This entry tracks a search for the biaxial strain in the (001) plane that brings the band gap of Ta2NbAsO10 (Amm2) to 4.95 eV, within 0.02 eV, using HSE06@PBE calculations in GPAW. The geometries used here come from an earlier relaxation with PBE, not with the method that produced the tabulated values. Bear in mind that we can only look at -1.5, 0, +1.5 and +3 %, since those are the settings for which runs can be done here.

The search begins at 0 %, which gives 4.90 eV. This falls short of the target, but a single run cannot tell which way to go. A second run at -1.5 % gives 4.95 eV. The search is finished: the result lies within the tolerance, reached in two runs.